Target: a density of 5.476 g/cm³ ± 0.005 g/cm³ for ZnCdTeSe (P3m1), by adjusting the strain along [1-100] under uniaxial stress. Calculations: PBE, VASP. Settings available for runs: -4.5, -3, -1.5 and 0 %. Intermediate values are not covered.

The search begins at 0 %, with a result of 5.378 g/cm³. The value so far is too low. Since stretching a crystal usually lowers its density, the next setting is -3 %, which gives 5.443 g/cm³. A straight line through the last two runs reaches the target at about -4.5 %. The nearest available setting is -4.5 %, which gives 5.476 g/cm³. This matches the target of 5.476 g/cm³ within tolerance. The search stops after three runs.

The runs discussed on this page are summarised in the table below, in the order they were made.

```
strain (%),density (g/cm³)
0,5.378
-3,5.443
-4.5,5.476
```